Search among films that contain indium by surface energy

A surface energy of 1.7 J/m², within 0.1 J/m², is the target for a search among 10 films that contain indium. Each candidate is calculated in turn with PBEsol in Quantum ESPRESSO.

The table below lists the mean nearest-neighbour distance of each candidate, taken from earlier calculations.

```
candidate	crystal structure	film	mean nearest-neighbour distance (Å)
In2PN(11-20)	R3m	5.7 Å	2.22
VInC2(10-10)	P6_3mc	11.8 Å	1.94
GaIn4AsP4(010)	Cm	4.1 Å	2.43
InCd2CuS4(100)	I-42m	11.3 Å	2.37
Sc3AlInN5(010)	Imm2	9.0 Å	2.15
GaInO3(0001)	R-3	9.4 Å	1.98
Al3InN4(010)	Cm	8.0 Å	1.88
In2Ag(101)	I4/mcm	8.7 Å	2.85
In2Ni(100)	I4/mcm	9.5 Å	2.60
AlGaInP3(010)	Cm	3.9 Å	2.33
```

A trend is known from earlier results for films that contain indium: a larger mean nearest-neighbour distance mostly goes with a lower surface energy. It is applied here to guide the choice.

For In2PN(11-20), the first candidate, a surface energy of 0.7 J/m² is obtained. As the last value lies below the target, VInC2(10-10), with a smaller mean nearest-neighbour distance of 1.94 Å, follows. It yields 1.7 J/m². This crystal is therefore the one sought, and the search ends after two runs.